Finding which of the 11 crystals of the CdI2 type has a density of 7.82 g/cm³, within 0.40 g/cm³, meant calculating the candidates one after the other, which I did with PBE in VASP. For every candidate the mean atomic mass was already available, as the table below shows.

```json
[
  {"candidate": "Al2Tl", "mean atomic mass (u)": 86},
  {"candidate": "LiAg2", "mean atomic mass (u)": 74},
  {"candidate": "PdTe2", "mean atomic mass (u)": 121},
  {"candidate": "Al2Ni", "mean atomic mass (u)": 38},
  {"candidate": "Ag2Cl", "mean atomic mass (u)": 84},
  {"candidate": "NiIr2", "mean atomic mass (u)": 148},
  {"candidate": "Al2In", "mean atomic mass (u)": 56},
  {"candidate": "LiAu2", "mean atomic mass (u)": 134},
  {"candidate": "Ti2Co", "mean atomic mass (u)": 52},
  {"candidate": "Ni2Rh", "mean atomic mass (u)": 73},
  {"candidate": "LiCu2", "mean atomic mass (u)": 45}
]
```

Among crystals of the CdI2 type, a higher mean atomic mass has mostly gone with a higher density in earlier results, which helped decide which candidate to try. To begin with I took LiAu2, which gave 13.43 g/cm³. Since the result was above the target, I moved to Ag2Cl, with a lower mean atomic mass of 84 u, and got 6.97 g/cm³. The last two results, joined by a straight line, point to a mean atomic mass of about 91 u. Among the remaining crystals Al2Tl is closest, with 86 u, and it gave 6.49 g/cm³. Al2Tl did not behave as the rule of thumb suggested and moved the result away from the target. Evidently the mean atomic mass is not the whole story, and I kept going. Since the result was below the target, I moved to PdTe2, with a higher mean atomic mass of 121 u, and got 7.91 g/cm³. This is therefore the crystal the search was meant to find, reached after four runs.